# Finding the biaxial strain in the (0001) plane that gives Hf3Se5S (R3) a chosen mean nearest-neighbour distance

At what biaxial strain in the (0001) plane does the mean nearest-neighbour distance of Hf3Se5S (R3) come to 2.617 Å, within 0.001 Å? To answer this, we carried out r2SCAN+D3(BJ) calculations with GPAW. Runs could be performed only at -1, -0.5, 0, +0.5 and +1 %.

The search begins at 0 %, with a result of 2.609 Å.

At this point the value is too low. It is known that stretching a crystal usually moves its atoms apart. Following this, we chose +1 %, which gives 2.617 Å. This value is close enough to the target of 2.617 Å, and no further runs are needed.